## The band gap of GaIn3O6 (R3) versus the biaxial strain in the (0001) plane, and where it meets the target

Using HSE06@PBE in GPAW, I searched for the biaxial strain in the (0001) plane at which GaIn3O6 (R3) has a band gap of 2.656 eV, within 0.020 eV. Structures came from an earlier relaxation with PBE. The available runs are at -3, -2, -1 and 0 %, and computing at any other setting was not possible.

A first run at 0 % yields 2.616 eV.
With the first run at the end of the range already too low, the search could only move one way. Running −1 % gave 2.692 eV.
In the end no available setting works. The target, 2.656 eV, lies between the results of the neighbouring settings −1 % and 0 %, and both fall outside the tolerance. −1 % is closest, at 2.692 eV, and a straight-line estimate between the two puts the target near −0.5 %.